## Finding the biaxial strain in the (001) plane that gives Si2Ge3Sn (Cc) the wanted density

Here we search for the biaxial strain in the (001) plane that gives Si2Ge3Sn (Cc) a density of 4.682 g/cm³, within 0.010 g/cm³. Each run is a calculation with r2SCAN in GPAW. One practical point before we go on: calculations can be done only at -1.5, -0.75, 0, +0.75 and +1.5 %.

The first run, at 0 %, gives 4.619 g/cm³. The value so far is too low. Since stretching a crystal usually lowers its density, the next run uses −1.5 %, and it gives 4.732 g/cm³. The linear estimate from the last two runs is about −0.84 %. The closest setting we can use is −0.75 %, which gives 4.675 g/cm³. This falls within the tolerance, so the search is finished.